## Ti3MoN2 (Imm2): the share of Ti replaced by Hf needed for a target lattice parameter a

This search finds the share of Ti replaced by Hf that gives Ti3MoN2 (Imm2) a lattice parameter a of 5.998 Å, within 0.003 Å. Each run is a PBEsol calculation in Quantum ESPRESSO 7.5. The accessible settings are limited to 0, 33.3, 50, 83.3 and 100 %.

The first run, at 0 %, gives 5.851 Å.
Starting from an end of the range gave a value that was too low. All remaining settings lie on one side, and 33.3 % is next. The result is 5.988 Å.
That moved toward the target but fell short, so the search continues to 50 %, which gives 5.996 Å.
Result: 50 %, giving 5.996 Å, which meets the target after three runs.

The runs, in the order performed, are as follows.

| share replaced (%) | a (Å) |
|---|---|
| 0 | 5.851 |
| 33.3 | 5.988 |
| 50 | 5.996 |